Matching the mean nearest-neighbour distance of Si2N2O (Cmc2_1) to a target value through the biaxial strain in the (001) plane

The aim is a mean nearest-neighbour distance of 1.650 Å for Si2N2O (Cmc2_1), within 0.001 Å. The biaxial strain in the (001) plane required is searched for with LDA in Quantum ESPRESSO. No settings other than -3, -2, -1 and 0 % were considered in the runs.

At -1 %, the first run yields 1.655 Å.

It is known that stretching a crystal usually moves its atoms apart. As the current value is too high, -3 % is run next and gives 1.650 Å. This result lies within the tolerance, so no further runs are made.